For Cu2O (Pn-3m), we look for the biaxial strain in the (110) plane that brings the density to 6.134 g/cm³, to within 0.004 g/cm³, using rigid-ion Morse calculations in LAMMPS. The available settings are limited to -1.2, 0, +1.2 and +2.4 %.

The search opens with a run at 0 %. The result is 6.102 g/cm³. -1.2 % comes next, because the value is too low and stretching a crystal usually lowers its density. This run gives 6.137 g/cm³. That is within tolerance of the target, so the search stops here after two runs.